Calculations with SevenNet-l3i5+D3(BJ) in SevenNet determine the biaxial strain in the (0001) plane at which the volume per atom of SnPbAs2 (R3m) comes to 33.502 Å³, within 0.070 Å³. Runs are available only at -1.6, -0.8, 0, +0.8 and +1.6 %.

Starting at +0.8 % gives a value of 33.647 Å³.

It is known that stretching a crystal usually gives it more volume. The value so far being too high, 0 % was chosen next and gave 33.319 Å³. The search ends without a match. The target of 33.502 Å³ lies between the results for 0 % and +0.8 %, which are adjacent settings. Neither is within the tolerance. The nearer one is +0.8 %, with 33.647 Å³, and linear interpolation puts the target at about +0.45 %.